Matching a wanted Debye temperature within crystals of space group P3m1

Which of 11 crystals of space group P3m1 has a Debye temperature of 181.5 K, within 10.0 K? We calculate the Debye temperature one candidate at a time with PET-OMat-S+D3(BJ) in UPET.

Earlier calculations provide the mean nearest-neighbour distance for every candidate, as summarised below.

```
candidate   mean nearest-neighbour distance (Å)
MgZn2Cd3S6                                2.410
Zn2BeSeS2                                 2.259
ZnCdSe2                                   2.505
MgCd2Te2Se                                2.697
Zn3HgTe4                                  2.661
Ga2InN3                                   1.978
AlGa2In3N6                                1.998
Hg3TeSeS                                  2.662
Mg6Te2Se3S                                2.567
Cd2HgTe3                                  2.828
GaInAs2                                   2.513
```

The choice of candidates was guided by earlier results for crystals of space group P3m1, in which a larger mean nearest-neighbour distance mostly came with a lower Debye temperature.

1. The first candidate is Zn2BeSeS2, whose Debye temperature comes out as 369.5 K.
2. The result is above the target, so Zn3HgTe4, with a larger mean nearest-neighbour distance of 2.661 Å, is calculated next and gives 181.3 K.

Since this result lies within the tolerance, the crystal is the one sought, and no further candidates were needed.